Question: which biaxial strain in the (100) plane gives Ga2O3 (C2/m) a band gap of 2.14 eV, within 0.01 eV? It is answered by runs with PBEsol in VASP. At settings other than -2.4, -1.2, 0, +1.2 and +2.4 %, no runs are possible.

The first run, at 0 %, gives 2.21 eV. The result lies above the target. To find the direction, a second run is made at +2.4 %: 2.07 eV. Next comes +1.2 %, the available setting nearest to +1.2 %, where a straight line through the last two runs reaches the target. It gives 2.14 eV. Since this lies within the tolerance of the target value, no further runs are needed.